Which of the crystals of three elements has the wanted minimum direct gap

We now ask which of 12 crystals of three elements has a minimum direct gap of 3.11 eV, within 0.10 eV. The minimum direct gap is calculated with HSE06 in the unnamed plane-wave code, one candidate at a time. Before these calculations, the structures were relaxed with a different method, r2SCAN. The following table shows the mean atomic mass for all candidates, taken as known.

<table>
<tr><th>candidate</th><th>structure</th><th>mean atomic mass (u)</th></tr>
<tr><td>Cd3Se2S</td><td>C2/m</td><td>87.9</td></tr>
<tr><td>Zn2SeS</td><td>I-42d</td><td>60.4</td></tr>
<tr><td>GaAuSe2</td><td>I-42d</td><td>106.2</td></tr>
<tr><td>KTaO3</td><td>Cmmm</td><td>53.6</td></tr>
<tr><td>BaTiO3</td><td>P4mm</td><td>46.6</td></tr>
<tr><td>LaLuO3</td><td>P-6m2</td><td>72.4</td></tr>
<tr><td>V2Ru3Ge2</td><td>R3m</td><td>78.6</td></tr>
<tr><td>Mg6Te5Se</td><td>C2/m</td><td>71.9</td></tr>
<tr><td>GaAlP2</td><td>I-42d</td><td>39.7</td></tr>
<tr><td>LiGaTe2</td><td>P3m1</td><td>83.0</td></tr>
<tr><td>ScAlO3</td><td>cubic perovskite</td><td>24.0</td></tr>
<tr><td>LuTa3O9</td><td>Pnma</td><td>66.3</td></tr>
</table>

Among crystals of three elements, a higher mean atomic mass has mostly gone together with a smaller minimum direct gap in earlier results. This helps us decide which candidate to try next.

The calculation for LaLuO3 comes first and gives 3.49 eV. The result is above the target. We therefore choose a candidate with a higher mean atomic mass, namely LiGaTe2 at 83.0 u, and obtain 0.98 eV. The result is below the target. We therefore choose a candidate with a lower mean atomic mass, namely V2Ru3Ge2 at 78.6 u, and obtain 1.53 eV. So the search ends without a match. Taking the results so far together with the rule that guided the search, the crystal we want should have a mean atomic mass between 72.4 u and 78.6 u, yet none of the candidates we have not tried falls in that range. The closest we came was LaLuO3, at 3.49 eV.